## Crystals of three elements screened for a target elastic constant C13

Task: among 13 crystals of three elements, find one with an elastic constant C13 of 40.6 GPa ± 3.0 GPa. Candidates are calculated one by one with PET-OMat-S+D3(BJ) in UPET.

From earlier calculations, the mean nearest-neighbour distance is available for every candidate. These values are tabulated below.

\begin{tabular}{lrr}
\hline
candidate & structure & mean nearest-neighbour distance (Å) \\
\hline
Sb2Te2S & R3m & 2.897 \\
Hf2Se3S & P-3m1 & 2.625 \\
Al3Ga5S8 & P3m1 & 2.332 \\
Cd2PI & R3m & 2.606 \\
ZnCd2Te3 & I-4m2 & 2.738 \\
Hg6TeS5 & P31m & 2.585 \\
Ga4InAs5 & I-4 & 2.480 \\
In2TeSe & P3m1 & 2.756 \\
Al4AsP3 & P-4m2 & 2.376 \\
Sc5InN6 & P4/mmm & 2.226 \\
InBiS3 & R3m & 2.668 \\
ZnHg2S3 & I-4m2 & 2.453 \\
YScN2 & P4/mmm & 2.340 \\
\hline
\end{tabular}

The selection was guided by earlier results for crystals of three elements, according to which those with a larger mean nearest-neighbour distance mostly have a lower elastic constant C13.

1. ZnHg2S3 is calculated first: 54.6 GPa.
2. Too high. Next is Ga4InAs5, whose mean nearest-neighbour distance is larger (2.480 Å). Result: 47.5 GPa.
3. The value exceeds the target. A larger mean nearest-neighbour distance is chosen, that of Hg6TeS5 (2.585 Å), giving 38.8 GPa.

This matches the target within the tolerance, and the search ends with this crystal.